The band gap of C (diamond) is to be brought to 2.32 eV, within 0.04 eV, by choosing the thickness of a hydrogen-capped film with (110) faces. The calculations use Quantum ESPRESSO 7.5 with PBEsol. The structures entering these calculations are those obtained earlier by relaxation with PBE. Calculations can be done at 3.8, 6.3, 8.8 and 11.4 Å and at no other setting.

The search begins at 3.8 Å, with a result of 2.80 eV. A value that is too high at the outermost setting leaves a single direction open. The search therefore continues with 8.8 Å and obtains 2.14 eV.

The target lies between the results at 3.8 Å and 8.8 Å, so the next run is at 6.3 Å, between them. It gives 2.30 eV. With this value the target of 2.32 eV is met, and no further run is needed.